The question considered is which biaxial strain in the (001) plane brings the density of Si5GeN8 (I-4) to 3.802 g/cm³, with a tolerance of 0.005 g/cm³. It is answered by MACE-MPA-0 calculations in MACE 0.3.16. Calculations are available only at the following settings: 0, +1, +2 and +3 %.

Starting at +3 %, the value obtained is 3.730 g/cm³. As stretching a crystal usually lowers its density, and the value obtained so far was too low, the search continued with +1 %. The result was 3.799 g/cm³. The result is close enough to 3.802 g/cm³, so no further runs are needed. The search took two runs.